The question here is at which pressure the band gap of YAgO2 (P6_3/mmc) reaches 3.25 eV, within 0.01 eV. We answer it with mBJ calculations in VASP. All structures used here were first relaxed with r2SCAN. Only the settings 0, 4, 8, 12 and 16 GPa can be computed, and the search is restricted to these values.

The search begins at 0 GPa, with a result of 3.15 eV. Because the first run already sat at the end of the range and came out too low, every remaining setting lies on one side of it. We therefore continued with 4 GPa and obtained 3.20 eV.

The last two points, joined by a straight line, suggest about 8.0 GPa. We take the nearest available setting, 8 GPa, which gives 3.24 eV. With this result inside the tolerance, the search is complete. It took three runs in total.

The table below lists all of the runs described above, in the order in which they were made.

| pressure (GPa) | band gap (eV) |
|---|---|
| 0 | 3.15 |
| 4 | 3.20 |
| 8 | 3.24 |